Find the biaxial strain in the (0001) plane at which MgCo6Si4Ge2 (P3m1) has a strain normal to the plane of -0.369 %, within 0.080 %. The runs use r2SCAN in the unnamed code. Only the settings -2, -1, +1 and +2 % can be used for runs.

The first run, at -2 %, gives 0.893 %. The value is too high. We know that a crystal that is stretched in a plane usually gets thinner across it, so +1 % is the setting to try, and it yields -0.350 %. Answer: +1 %, which gives -0.350 %. Two runs were needed in all.